## Search over share of Se replaced by Te for a target density in WSe2 (P6_3/mmc)

Below, the share of Se replaced by Te is varied for WSe2 (P6_3/mmc) until its density lies within 0.01 g/cm³ of 8.98 g/cm³. The calculations were done in VASP with rVV10. Results can be looked up for the settings 0, 12.5, 62.5, 75 and 100 %, but not for any intermediate setting.

Starting at 62.5 %, we obtain 8.94 g/cm³. Too low. Since one point says nothing about the direction, we make a second run at 100 %, which gives 9.06 g/cm³. From a linear estimate based on the last two runs, the target should lie at about 75 %. Running at 75 %, the closest available setting, gives 8.98 g/cm³. Since this is within the tolerance, the search is complete.